Setting the mean nearest-neighbour distance of CaSi2 (R-3m) by adjustment of the strain along [1-100] under uniaxial stress

We seek the strain along [1-100] under uniaxial stress at which CaSi2 (R-3m) attains a mean nearest-neighbour distance of 2.6260 Å, within 0.0010 Å, using PBEsol calculations in the unnamed code. Calculations are, however, available only at -2.4, -1.2, 0, +1.2 and +2.4 %, so the answer must be drawn from these settings alone.

The calculation at 0 % returns 2.6224 Å. Because stretching a crystal usually moves its atoms apart, a value that is too low indicates which side of the range to explore. The next run, at +2.4 %, yields 2.6296 Å. Drawing a straight line through the two most recent results, one expects the target at roughly +1.2 %. At +1.2 %, the nearest available setting, the value is 2.6259 Å. The target of 2.6260 Å is thereby met to within the tolerance, and the search stops here.